# Search of crystals that contain strontium for a wanted shear modulus

The question is which of 14 crystals that contain strontium has a shear modulus of 12.58 GPa, within 3.00 GPa. The shear modulus is calculated with PBEsol in the unnamed plane-wave code, one candidate at a time.

For each candidate, the formation energy is available from earlier calculations:

```
candidate   structure  formation energy (eV/atom)
Sr2MgSb2       Cmc2_1                       -0.94
BaNa3Sr2P3       Amm2                       -0.82
Sr2ZrPbO6       Fm-3m                       -2.51
Sr2NbAlO6      P4/mmm                       -3.05
SrSi2       CdI2 type                       -0.42
Sr4GeSnO8        C2/m                       -2.51
Sr2MnO3          Immm                       -2.43
SrCaCu2P2       P-3m1                       -0.88
SrCdSi          P-6m2                       -0.35
SrCa             R-3m                        0.02
SrMg2InGe        I4mm                       -0.41
SrGeF6          Fm-3m                       -3.08
Sr3Zr2TiO9       Cmmm                       -3.30
SrMg2AlIn        I4mm                       -0.22
```

Earlier results for crystals that contain strontium show that those with a higher formation energy mostly have a lower shear modulus, which helps guide the choice.

1. Starting with SrGeF6, the result is 20.69 GPa.
2. To bring the value down, Sr2ZrPbO6 is next, as its formation energy is higher (-2.51 eV/atom). The result is 68.13 GPa.
3. That moved away from the target for Sr2ZrPbO6, so the rule based on formation energy clearly has limits. With the last result too high, SrMg2AlIn follows (formation energy -0.22 eV/atom, which is higher), and it gives 11.42 GPa.

Close enough: this is the crystal that was wanted.